The question is: what biaxial strain in the (0001) plane brings the in-plane stress of MgZnTe2 (P3m1) to -1.54 GPa, to within 0.20 GPa? The calculations use PBEsol in VASP 6.6.1. Only the following settings can be used in a run: -2.4, -1.2, +1.2 and +2.4 %.

The first run, at +2.4 %, gives 1.71 GPa. At this point the result is too high. It is known that more stretching needs more tensile stress. Applying this, the next setting is +1.2 %, and the run gives 0.89 GPa.

A straight line through the last two runs reaches the target at about -2.4 %. The nearest available setting is -2.4 %, and it gives -2.01 GPa. Since the target falls between the values at -2.4 % and +1.2 %, we try -1.2 %, between these two settings. The result is -0.97 GPa. The search ends without a match. The target of -1.54 GPa lies between the results for the neighbouring settings -2.4 % and -1.2 %, but neither result is within the tolerance. The closer of the two is -2.4 %, with -2.01 GPa. A straight line between the two results reaches the target at about -1.9 %.